Target: an electron affinity of 2.49 eV, within 0.08 eV, among 10 films with (010) faces. Calculations run one candidate at a time, with HSE06+D3(BJ) in VASP 6.6.1. Structures were relaxed beforehand with PBEsol.

Band gap of each candidate, from earlier calculations:

| candidate | crystal structure | film | band gap (eV) |
|---|---|---|---|
| LiAsSe2(010) | Cc | 13.5 Å | 1.10 |
| CdHg2Te3(010) | Imm2 | 6.9 Å | 1.74 |
| In3Sb2P(010) | Imm2 | 6.7 Å | 0.89 |
| MgZn3SeS3(010) | Cm | 9.7 Å | 3.73 |
| BiSbTe2S(010) | Cm | 8.4 Å | 0.99 |
| SrCaH4(010) | Pmc2_1 | 13.9 Å | 3.50 |
| GeSnN2(010) | Ima2 | 7.7 Å | 2.09 |
| AlH3(010) | Pnnm | 3.7 Å | 4.41 |
| AlB3As2P2(010) | Cm | 6.8 Å | 1.05 |
| MgSnO2(010) | P2_1/m | 7.0 Å | 2.70 |

Guide for the choice: in earlier results for films with (010) faces, band gap and electron affinity mostly move in opposite directions, a larger band gap with a smaller electron affinity.

1. First candidate: AlB3As2P2(010), with an electron affinity of 4.56 eV.
2. Since the value is too high, SrCaH4(010) is tried next for its larger band gap of 3.50 eV. It gives 1.00 eV.
3. Following a straight line through the last two results, a band gap of about 2.47 eV should fit. MgSnO2(010), with 2.70 eV, is the nearest remaining and gives 2.49 eV.

This is the crystal sought, and the search ends.